Calculations with PBEsol in the unnamed code determine at which biaxial strain in the (0001) plane the mean nearest-neighbour distance of Ti2AlN (P6_3/mmc) reaches 2.249 Å within 0.002 Å. Runs exist for -2.4, -1.2, 0, +1.2 and +2.4 % and for no other setting.

The calculation at -1.2 % comes first and gives 2.242 Å. The current value is too low, and stretching a crystal usually moves its atoms apart. Accordingly, +1.2 % is tried next and yields 2.258 Å. From a straight line through the last two results, the target lies at about -0.1 %. We run at 0 %, the nearest setting available, and obtain 2.250 Å. This is within tolerance of the target, and the search ends.